## Target density for Ba2TiPbO6 (P4/mmm): search over pressure

The pressure is sought at which Ba2TiPbO6 (P4/mmm) has a density of 7.355 g/cm³, to within 0.020 g/cm³. The density is calculated with PBE using the unnamed code. Calculations are available only at the following settings: 0, 2.5, 5, 7.5 and 10 GPa.

At 0 GPa, the first run yields 7.082 g/cm³.

It is known that pressure raises the density. As the value was too low, the search moved to 2.5 GPa, and the result was 7.220 g/cm³.

A straight line through the last two runs reaches the target at about 4.9 GPa. The nearest available setting is 5 GPa, which gives 7.348 g/cm³.

This is within the tolerance, and the search was stopped after three runs.